Band gap across crystals of space group P-4m2: a screening study

Using TPSS in VASP 6.6.1, candidates from 11 crystals of space group P-4m2 are calculated one after another to find a band gap of 1.66 eV, within 0.10 eV. Earlier calculations give the formation energy of each candidate, as listed below.

\begin{tabular}{lr}
\hline
candidate & formation energy (eV/atom) \\
\hline
Si3Sn & 0.14 \\
ScInN2 & -0.77 \\
ZrTiO4 & -3.16 \\
AlPN2 & -0.04 \\
KYMgN2 & -0.69 \\
SiGeSn2 & 0.10 \\
HfTiN2F2 & -2.10 \\
HfSnN2F2 & -1.63 \\
ZrHfN2F2 & -2.36 \\
In2SbAs & -0.12 \\
YGaN2 & -0.82 \\
\hline
\end{tabular}

In earlier results for crystals of space group P-4m2, the band gap is mostly smaller where the formation energy is higher. This is used to choose the next candidate. First in line is KYMgN2, whose band gap is 1.11 eV. Too low. Next comes HfSnN2F2, whose formation energy is lower, at −1.63 eV/atom, and its result is 1.62 eV. Thus the crystal being looked for is found after two runs.